**The biaxial strain in the (001) plane required for a target mean nearest-neighbour distance in TaSbO5 (P2/m)**

The aim was to find the biaxial strain in the (001) plane for which the mean nearest-neighbour distance of TaSbO5 (P2/m) equals 1.958 Å within 0.001 Å. All runs used MACE-MPA-0 in MACE 0.3.16. Calculations are available only at the following settings: 0, +0.8, +1.6 and +2.4 %.

At 0 %, the calculation gives 1.952 Å. Because stretching a crystal usually moves its atoms apart, a value that is too low indicates on which side the target lies. The next run was therefore made at +1.6 % and yielded 1.963 Å. A linear estimate from the last two results places the target near +0.87 %. At the closest available setting, +0.8 %, we obtain 1.958 Å. This lies within the tolerance of the target value, and the search therefore stops here.